Using PBE0@PBE in GPAW, the band gap of YIn2N3 (C2/c) is calculated at several values of the biaxial strain in the (001) plane until it comes to 2.765 eV, within 0.020 eV. All structures used here come from an earlier relaxation with r2SCAN. Possible runs are restricted to the settings -4.5, -3, -1.5 and 0 %.

Run 1 is at 0 %. It gives 2.398 eV. First run: extreme setting, value too low. Only the settings on one side remain, so −1.5 % comes next. Result: 2.555 eV. A straight line through the last two runs reaches the target at about −3.5 %. The nearest available setting is −3 %, which gives 2.679 eV. A linear estimate through the two latest runs points to about −4.0 %. Taking the nearest setting, −4.5 %, we obtain 2.773 eV. This is within the tolerance, so the search stops here.